Finding a chosen surface energy among films that contain magnesium

The aim is to find, among 11 films that contain magnesium, a crystal whose surface energy is 0.814 J/m², to within 0.040 J/m². Candidates are calculated one after the other using SevenNet-0 in SevenNet.

For each candidate, the mean nearest-neighbour distance is known from earlier calculations:

| candidate | crystal structure | film | mean nearest-neighbour distance (Å) |
|---|---|---|---|
| MgZnSeS(11-20) | P3m1 | 8.0 Å | 2.392 |
| Mg3Pd(111) | Cu3Au type | 4.8 Å | 2.889 |
| MgGeP2(110) | I-42d | 8.2 Å | 2.366 |
| MgScGaO4(11-20) | R3m | 5.0 Å | 1.947 |
| Mg4ZnO5(010) | Immm | 6.3 Å | 2.117 |
| MgZnSe2(11-20) | R3m | 6.2 Å | 2.460 |
| Mg2Pb(110) | antifluorite | 14.7 Å | 2.974 |
| MgCd2Te3(11-20) | P3m1 | 9.3 Å | 2.790 |
| Mg3ZnO4(11-20) | R-3m | 6.0 Å | 2.009 |
| MgZn2Te3(11-20) | P3m1 | 8.9 Å | 2.656 |
| MgZn3O4(010) | Cm | 8.1 Å | 1.944 |

For films that contain magnesium, earlier results point to a simple pattern: the mean nearest-neighbour distance and the surface energy tend to move in opposite directions. A larger mean nearest-neighbour distance mostly means a lower surface energy, and the choice follows from that.

The first candidate is Mg3ZnO4(11-20), and its surface energy comes out as 1.919 J/m². That is above the target. Next comes Mg3Pd(111), with a larger mean nearest-neighbour distance of 2.889 Å, and it gives 0.817 J/m². That is close enough to 0.814 J/m², which makes this the crystal the search was after.